For AlP (zinc blende), the pressure required for a volume per atom of 20.343 Å³ within 0.020 Å³ is located by successive PBEsol runs in VASP 6.6.1. Calculations are available only at the following settings: 0, 0.5, 1 and 1.5 GPa.

An initial run at 0 GPa gives 20.470 Å³.

It is known that pressure lowers the volume per atom. As the value so far is too high, the search moves to 0.5 GPa, which gives 20.354 Å³.

As this is within tolerance of the target value, no further runs are needed.